Search among sheets that contain tantalum for a crystal with a given work function

To find a work function of 5.1 eV within 0.1 eV among 14 sheets that contain tantalum, candidates are calculated one at a time with PBE in the unnamed plane-wave code. The mean nearest-neighbour distance of each candidate, known from earlier calculations, is listed below.

| candidate | mean nearest-neighbour distance (Å) |
|---|---|
| TaSnSe4 | 2.633 |
| Ta3Se2S4 | 2.507 |
| TaMoSe4 | 2.568 |
| TiTa4S10 | 2.461 |
| TaWMo2Se8 | 2.555 |
| ZrTaMo2Se8 | 2.579 |
| ZrTaSe4 | 2.632 |
| ZrHfTa2Se8 | 2.631 |
| TaNbW2S8 | 2.434 |
| TaNbMo2Se8 | 2.566 |
| TaSnS4 | 2.499 |
| Ta4WS10 | 2.462 |
| TiTaMo2Se8 | 2.554 |
| TaVMo2Se8 | 2.531 |

Earlier results for sheets that contain tantalum show that those with a larger mean nearest-neighbour distance mostly have a smaller work function, which guides the choice.

For the first candidate, Ta4WS10, the work function is 5.9 eV.

A larger mean nearest-neighbour distance should lower the result, so ZrHfTa2Se8 (2.631 Å) is calculated next, giving 4.8 eV.

A straight line through the last two points gives a mean nearest-neighbour distance of about 2.585 Å. We take ZrTaMo2Se8, whose mean nearest-neighbour distance of 2.579 Å is nearest among those left, and obtain 5.5 eV.

Based on the results so far and the search rule, the wanted crystal should have a mean nearest-neighbour distance between 2.579 Å and 2.631 Å, but none of the untried candidates falls in this range. The closest result was that of ZrHfTa2Se8, 4.8 eV.